## Adjustment of biaxial strain in the (001) plane to obtain a prescribed volume per atom for AlN (rock salt)

The target is a volume per atom of 8.110 Å³ for AlN (rock salt), with an accepted deviation of 0.020 Å³. The required biaxial strain in the (001) plane is found from a series of WC calculations in SIESTA. Only the settings -3.6, -2.4, -1.2 and 0 % are available for runs.

The initial setting is 0 %, for which the calculation gives 8.378 Å³.

The next setting is -2.4 %, since the value so far is too high and stretching a crystal usually gives it more volume. The run with -2.4 % returns 8.120 Å³.

The search therefore ends, the target of 8.110 Å³ having been reached within the tolerance after two runs.